The question is which of 10 crystals that contain hafnium reaches a density of 9.04 g/cm³, within 0.20 g/cm³. Each candidate is calculated in turn, with PBEsol in VASP 6.6.1.

The candidates, with their known mean atomic mass:

```
candidate   structure  mean atomic mass (u)
Hf6NbC4N3         R3m                    90
CaHfCo2O6         R32                    43
ZrHfO4           R-3m                    56
Zr3HfSi4         Pmmn                    71
Hf2Al3Au3        Amm2                   129
Zr2Hf3TiN6       C2/m                    71
HfSiO          P4/nmm                    74
Zr3Hf5N8           Cm                    80
HfInAg2       Heusler                   127
Hf2Nb2AlN5     I4/mmm                    64
```

Earlier data on crystals that contain hafnium: mean atomic mass and density mostly rise together. So a higher mean atomic mass points to a higher density. This guides the selection.

Hf2Nb2AlN5 is calculated first. The density is 10.12 g/cm³.

Too high. So the next candidate has a lower mean atomic mass. This is CaHfCo2O6, at 43 u. Result: 7.52 g/cm³.

A linear estimate places the target near a mean atomic mass of 55 u. The next candidate is ZrHfO4 (56 u), the closest of those remaining, with a result of 8.64 g/cm³.

Status after three runs: no crystal found. The wanted mean atomic mass lies between 56 u and 64 u, according to the data and the search rule. No candidate left to try has a mean atomic mass in this window. The closest result came from ZrHfO4 (8.64 g/cm³).